## Target lattice parameter c for Ru (hcp): search over the share of Ru replaced by Au

We search for the share of Ru replaced by Au that brings the lattice parameter c of Ru (hcp) to 4.266 Å ± 0.001 Å. All runs use PBEsol in the unnamed code. Runs are possible only at 0, 2.78, 4.17 and 6.25 %.

A first calculation at 2.78 % yields 4.263 Å.

This lies below the target. A second setting, 0 %, is tried to find the direction. The result is 4.245 Å.

The step increased the distance to the target. A run at 4.17 %, in the other direction, gives 4.266 Å.

This is within the tolerance, so the search ends.